So, for MnF2 (rutile): which biaxial strain in the (001) plane brings its band gap to 1.591 eV, to within 0.010 eV? We'll work it out with SCAN, using GPAW. All structures had already been relaxed with PBEsol before these calculations. Keep in mind that the choices are 0, +1.2, +2.4 and +3.6 %. We can't do a run at any other setting.

First try: +1.2 %, which gives 1.506 eV. The value is below the target, but one run doesn't tell us which way to move. At 0 % we get 1.440 eV. From a straight line through the last two runs, the target should be around +2.7 %. We run at +2.4 %, the nearest available setting, and get 1.585 eV. That lands inside the tolerance around the target of 1.591 eV, so we stop.